Using GPAW 26.7.0 with revPBE+D3, the workflow calculates the minimum direct gap of 13 crystals of three elements one by one until it finds a value of 4.4 eV, within 0.1 eV. A prior relaxation with PBEsol provided the crystal structures on which these calculations are based.

Each candidate's mean atomic mass is already known and serves as a guide. The values are listed below.

```
candidate	mean atomic mass (u)
LaAlO3 (cubic perovskite)	42.78
Al4Sb3P (Pmm2)	63.02
Ga2AsP (Cm)	61.34
Al6As5P (P3m1)	47.29
SiGeO4 (P2_1)	27.45
Al2GaSb3 (Imm2)	81.49
Zn2PI (P3m1)	72.16
Al5InAs6 (P3m1)	58.27
Ga5BAs6 (Pmm2)	67.41
SnSiO4 (P2_1)	35.13
Ge2SnO6 (C2)	40.00
Ga5InAs6 (Pmm2)	76.08
Ga2AsP (Pmn2_1)	61.34
```

In earlier results for crystals of three elements, crystals whose mean atomic mass is higher mostly have a minimum direct gap that is smaller, which serves as a guide for the selection.

The search starts with Ga5BAs6, and the calculation gives 0.6 eV.

This is too low, so the next candidate should have a lower mean atomic mass. The choice is SiGeO4, whose mean atomic mass is 27.45 u, and it gives 4.4 eV.

With this value the crystal meets the requirement, and no further candidates need to be calculated.